The question: which of 11 crystals that contain palladium has a maximum atomic spin moment of 2.93 μB, within 0.06 μB? The maximum atomic spin moment is calculated with PBE in FLEUR MaX-R8.1, for one candidate at a time. The calculations used structures already relaxed with a different method, PBEsol. From earlier calculations we have the density of states near the Fermi level of all candidates. The table lists them.

```
candidate	DOS within 0.2 eV of the Fermi level (states/eV per atom)
AlFeCo3Pd3 (P-4m2)	0.887
Co2Ni2PdPt3 (P4mm)	1.238
Fe2CoPd (Cmcm)	0.696
CoNi2Pd (Pmm2)	1.394
FeCo2Pd (P2/m)	0.861
MnFePd5Pt (Pmmm)	0.721
CoPd (NiAs type)	1.003
FeCoNiPd (Pmmm)	0.670
MnFe2Ni2Pd3 (Amm2)	0.912
Fe2CoPd (P4/mmm)	0.944
Fe2PdPt (Pmmm)	0.621
```

We use a rule from earlier results for crystals that contain palladium. A higher density of states near the Fermi level usually comes with a smaller maximum atomic spin moment. This guides the choice.

1. The first candidate is CoPd. Its maximum atomic spin moment comes out at 1.96 μB.
2. Too low. The next candidate should have a lower density of states near the Fermi level. We take FeCoNiPd (0.670 states/eV per atom), which gives 2.89 μB.

This is the crystal we were looking for.